A search was made for the share of I replaced by Br that brought the volume per atom of NaI (rock salt) to 31.3 Å³, within 0.3 Å³, using calculations with PBEsol in Quantum ESPRESSO 7.5. Runs were possible only at the following settings: 0, 25, 50, 75 and 100 %.

A first calculation was carried out at 100 % and gave 26.1 Å³. Since the first run already lay at an end of the range and fell below the target, the remaining choices lay on a single side. The search moved to 75 %, where the result was 28.0 Å³.

A linear estimate put the target at approximately 32 %. The closest setting that could be used was 25 %, where the result was 31.4 Å³. This value satisfied the tolerance set for the target, and the search finished after three runs in total.

The runs were made in the order shown in the table below.

| share replaced (%) | volume per atom (Å³) |
|---|---|
| 100 | 26.1 |
| 75 | 28.0 |
| 25 | 31.4 |